The task is to find the biaxial strain in the (010) plane at which the strain normal to the plane of HfVO4 (Pc) reaches 1.639 %, to within 0.200 %. Calculations with SevenNet-0 in SevenNet 0.13.0 are used to answer it. Calculations can only be run at the following settings: -1.5, -0.75, +0.75 and +1.5 %.

The initial run was made at −0.75 % and gave 0.874 %. It is known that a crystal that is stretched in a plane usually gets thinner across it. As the present value is too low, the next run uses −1.5 %, which returns 1.733 %. That is close enough to the target, and the search stops at this point.